Using PBEsol in VASP, we search for the share of La replaced by Sc at which the entropy at 298 K of LaP (rock salt) equals 29.2 J/(K·mol of atoms) within 0.8 J/(K·mol of atoms). The settings you can choose from are 0, 50, 75 and 100 %, and nothing in between can be run.

Our first run is at 0 %. The result is 33.2 J/(K·mol of atoms). With 50 %, the next run gives 31.0 J/(K·mol of atoms). This is the only direction left, because the first run used the last setting at one end of the range and its value was too high. From a straight line through the last two points, the target should lie near 91 %. The closest setting we can use is 100 %, and there the result is 22.9 J/(K·mol of atoms). With the target bracketed by 50 % and 100 %, the next setting is 75 %. It gives 27.0 J/(K·mol of atoms). The search ends without a match. The target of 29.2 J/(K·mol of atoms) lies between the results for 50 % and 75 %, which are neighbours among the available settings, and both miss the tolerance. Of the two, 50 % comes closest with 31.0 J/(K·mol of atoms). Drawing a straight line between them puts the target at about 61 %.